The target is a volume per atom of 9.316 Å³ for TiN (rock salt), within 0.020 Å³. I varied the biaxial strain in the (001) plane and calculated each setting with PBEsol in VASP 6.6.1. The runs are limited to -0.75, 0, +0.75 and +1.5 %.

I started at +1.5 %. That gives 9.525 Å³.

The current value is too high. The relevant fact here is that stretching a crystal usually gives it more volume. Following it, the next setting is 0 %. That run gives 9.303 Å³.

That result meets the target within the tolerance. No further runs are needed.

For exactly 9.316 Å³, interpolation between the runs gives about +0.088 %.